### Adjusting thickness of a film with (10-10) faces to reach a target mean nearest-neighbour distance for W2MoN3 (P-62m)

Which thickness of a film with (10-10) faces gives W2MoN3 (P-62m) a mean nearest-neighbour distance of 2.127 Å, within 0.003 Å? Each run is a PBE calculation in Quantum ESPRESSO 7.5. Only the settings 4.3, 8.6, 12.9 and 17.2 Å are open for runs.

Run 1 at 4.3 Å yields 2.098 Å. With the first run at one end of the range and its value too low, there is only one direction left to search. 12.9 Å comes next and yields 2.149 Å. Between 4.3 Å and 12.9 Å the result crosses the target. Trying 8.6 Å: 2.128 Å. This meets the target within the tolerance, and no further runs are needed.